The question here is at which pressure the density of ZnCd3S4 (P-43m) reaches 4.74 g/cm³, within 0.02 g/cm³. Calculations with r2SCAN in GPAW answer it. Keep in mind that we can only run the calculations at 0, 1.5, 3, 4.5 and 6 GPa, so the answer has to be one of those settings.

I started at 0 GPa, which gives 4.65 g/cm³. The current result is too low, and pressure raises the density. Putting those two together, the next setting to try was 1.5 GPa. It gave 4.75 g/cm³. So 1.5 GPa does it, with 4.75 g/cm³ against a target of 4.74 g/cm³. In total the search needed two runs.